# Finding the strain along [110] under uniaxial stress that gives GaInAs2 (P-4m2) a chosen volume per atom

Using VASP with PBE, we search for the strain along [110] under uniaxial stress at which GaInAs2 (P-4m2) reaches a volume per atom of 26.90 Å³, within 0.02 Å³. Calculations are available only at the following settings: -1.5, 0, +1.5 and +3 %.

A first run at 0 % yields 26.62 Å³. The value so far is too low. Since stretching a crystal usually gives it more volume, the next setting should lie on the side this indicates, so we try +3 %. It gives 26.91 Å³. The result lies within the tolerance, so no further runs are needed. By interpolation between the runs, we can estimate that exactly 26.90 Å³ is reached at about +2.90 %.